# Searching crystals of space group C2 for a given band gap

Here the aim is to find, among 10 crystals of space group C2, one with a band gap of 2.31 eV, within 0.10 eV. The calculations use PBE+D3(BJ) in CP2K 2026.2 and cover one candidate at a time. Earlier calculations give the volume per atom for every candidate. They are listed below.

| candidate | volume per atom (Å³) |
|---|---|
| K2SnPbO3 | 21.343 |
| Sn9Pb | 28.439 |
| SiGeO4 | 15.319 |
| GeSnSe2S2 | 26.615 |
| SiGeSn2O8 | 15.473 |
| SeS2 | 23.222 |
| Bi4Te3O3 | 25.743 |
| SnSiO4 | 17.272 |
| AlPTe2S2 | 28.853 |
| Ga2In4As5P | 26.286 |

Earlier work on crystals of space group C2 gives a rule. A larger volume per atom mostly means a smaller band gap. The search follows this rule.

Sn9Pb is the first candidate. Its band gap is 0.00 eV. This falls short of the target. The next crystal, SiGeSn2O8, has a smaller volume per atom of 15.473 Å³. Its result is 2.61 eV. By a linear estimate, the target needs a volume per atom of about 16.963 Å³. Among the remaining crystals, SnSiO4 is closest (17.272 Å³). It gives 2.46 eV. A linear estimate from the last two results places the target near a volume per atom of 19.071 Å³. The closest remaining candidate is K2SnPbO3 (21.343 Å³). It gives 1.15 eV. No crystal met the target. The search rule and the computed values together suggest a volume per atom of 17.272 Å³ to 21.343 Å³. Every untried candidate lies outside this range. In total, four runs were made. The closest result was 2.46 eV, obtained for SnSiO4.